# Selection of films that contain zirconium by electron affinity

The question was which of 10 films that contain zirconium had an electron affinity of 5.1 eV, within 0.1 eV. The electron affinity was calculated for one candidate at a time with LDA in VASP 6.6.1. The following table lists the band gap of every candidate, as obtained in earlier calculations.

```
candidate          crystal structure                    film  band gap (eV)
ZrHfNi2Sn2(11-20)                R3m                   4.2 Å           0.28
Zr2SN2(11-20)               P6_3/mmc                   5.4 Å           1.34
ZrTi3O8(100)                    Cmmm                   9.7 Å           1.53
ZrSiO4(110)                 I4_1/amd                   4.6 Å           3.93
CaZrO3(11-20)                   P3m1                   3.5 Å           3.66
ZrSO(001)                      P2_13                   5.6 Å           2.20
ZrHfO4(110)                   I4_1/a                   5.3 Å           2.80
Zr2HfS6(11-20)                 P-3m1                   9.3 Å           0.41
Zr2Hf3O10(100)                     –  9 Å, Zr at the surface           2.99
ZrSnS4(110)                     Imma                   7.6 Å           0.86
```

Among films that contain zirconium, a larger band gap had mostly gone with a smaller electron affinity in earlier results. The choice was guided by this.

The calculation for ZrHfO4(110), the starting candidate, gave 2.6 eV. The result was too low, so a crystal with a smaller band gap was taken next: Zr2HfS6(11-20), whose band gap is 0.41 eV. It gave 5.0 eV. This was the crystal sought, and the search ended after two runs.